# Finding the biaxial strain in the (100) plane that gives Co2CuRu (Cm) its wanted net spin moment per atom

At which biaxial strain in the (100) plane does the net spin moment per atom of Co2CuRu (Cm) reach 0.711 μB, within 0.007 μB? Calculations with LDA in FLEUR answer this. PBE provides the relaxed crystal structures that these calculations start from. The available runs use -3, -1.5, 0, +1.5 and +3 %, and nothing lies in between.

The search begins at 0 %, which gives 0.733 μB.

This is too high, and a single run does not show which way to go. A second run at -3 % gives 0.652 μB.

The last two runs, joined by a straight line, point to about -0.8 %. At -1.5 %, the nearest available setting, we find 0.697 μB.

The search ends without a setting that fits. The results for the neighbours -1.5 % and 0 % enclose the target of 0.711 μB, but each misses it by more than the tolerance. The best available choice is -1.5 %, which gives 0.697 μB, while a straight line between the two points reaches 0.711 μB at about -0.9 %.